This search goes through 12 crystals that contain tantalum to find one with a formation energy of -2.24 eV/atom, within 0.09 eV/atom. The formation energy is calculated with PBEsol in GPAW 26.7.0, one candidate at a time. Here is the mean nearest-neighbour distance of every candidate, taken from earlier calculations:

```
candidate    structure  mean nearest-neighbour distance (Å)
Ta2SiC            R-3m                               2.3111
TaSiGe2            R3m                               2.4293
ScTaSn2O6       P4/mmm                               2.1278
ZrTaZnIr          P4mm                               2.7292
Ti2TaPd3Ge3       Amm2                               2.5407
TaInO4          Cmc2_1                               1.9609
Li7TaAs4          C2/c                               2.5504
TaMo2CN2         P-6m2                               2.1808
HfTa3Si4            Pm                               2.5112
Ta3WS8            Cmmm                               2.3930
TiTaGe2           P4mm                               2.6486
TaAl7CuW2           Cm                               2.6288
```

Since earlier results for crystals that contain tantalum show that a larger mean nearest-neighbour distance mostly comes with a higher formation energy, the mean nearest-neighbour distance gives us a hint about where to look.

The first candidate is Ti2TaPd3Ge3, and its formation energy comes out as -0.65 eV/atom. That is too high, so next is a crystal with a smaller mean nearest-neighbour distance: ScTaSn2O6, at 2.1278 Å. It gives -2.28 eV/atom. This crystal matches the target, which ends the search after two runs.